This entry follows a search through 15 crystals that contain nitrogen for a Young's modulus of 313.9 GPa, within 10.0 GPa. Each candidate is calculated in turn with MACE-MPA-0, using MACE.

Earlier calculations give the volume per atom of each candidate, listed below.

| candidate | volume per atom (Å³) |
|---|---|
| In5AsP3N (R3m) | 24.9 |
| In3AsPN (Pm) | 23.3 |
| Li10PNCl4 (Pm) | 16.3 |
| Zr3C2N (P6_322) | 12.7 |
| HfSiN2O (P2_1) | 15.6 |
| AlN (P6_3/mmc) | 9.9 |
| HfMoN2 (P-3m1) | 11.3 |
| GaIn3As2N2 (P3m1) | 20.8 |
| VFe2N3 (P3m1) | 9.9 |
| YSc4N5 (I4/m) | 12.2 |
| NbAlN2 (R-3m) | 9.7 |
| Nb3CN2 (R32) | 11.2 |
| Sc2GaN3 (P-6m2) | 12.8 |
| ZrHf4C2N3 (Imm2) | 12.1 |
| Ta2Mo2CN3 (P3m1) | 10.7 |

In earlier results for crystals that contain nitrogen, the ones with a larger volume per atom have mostly had a lower Young's modulus. We use this to pick the next candidate. Starting with Li10PNCl4, we get 44.8 GPa. Since that is too low, we pick AlN, whose volume per atom is smaller at 9.9 Å³. Its result is 314.9 GPa. So this is the crystal we were looking for.